# Adjustment of pressure to meet a lattice parameter c specification for HfTa2VO8 (C222)

The task is to locate the pressure at which HfTa2VO8 (C222) reaches a lattice parameter c of 5.572 Å, with a tolerance of 0.002 Å. Calculations were done with r2SCAN in VASP 6.6.1. Runs are available only at 0, 3, 6, 9 and 12 GPa.

First, at 0 GPa: 5.597 Å.

At this stage the value is too high. Given that pressure usually shortens the lattice parameters, 3 GPa is the setting to try. It returns 5.583 Å.

The next setting comes from a straight line through the last two runs, which hits the target at roughly 5.4 GPa. Nearest available is 6 GPa, with 5.573 Å.

Since this is within tolerance, the search ends after three runs.